The formation energy of 17 crystals that contain zinc is calculated one candidate at a time, with PBEsol in the unnamed plane-wave code, until one comes within 0.09 eV/atom of -2.46 eV/atom.

The candidates and their volumes per atom, taken from earlier calculations, are as follows.

```
candidate,structure,volume per atom (Å³)
Zn3CdO4,Pmm2,12.70
Mg2ZnO3,P-6m2,11.14
ZnSnPb2Te4,P2/m,29.96
ZnCd3As8,C222,23.59
Zn3CdHg2O6,Cm,12.77
Zn5Cd5Te8S2,Cm,29.02
Zn2Ni6C,Fm-3m,10.39
Mg3ZnO4,P4/mmm,9.45
Zn3HgSeS3,R3m,21.38
ZnAl4As4Se,R3m,22.76
ZnTe,P6_3mc,27.90
Li4ZnIn2Co,R3m,15.20
Pr2TiZnO6,Fm-3m,11.65
Ac2ZnSn,Heusler,30.80
ZnAl2Se4,I-4,23.53
Zn4Se3S,Cm,21.55
Eu3Zn6As5P,P31m,20.44
```

The choice was guided by a trend found in earlier results for crystals that contain zinc: where the volume per atom is larger, the formation energy is mostly higher as well.

The first calculation, for ZnCd3As8, yields a formation energy of -0.04 eV/atom.

The value exceeds the target. The next candidate therefore has a smaller volume per atom: Mg3ZnO4, at 9.45 Å³, which gives -2.42 eV/atom.

As the result lies within the tolerance, the search ended with this crystal.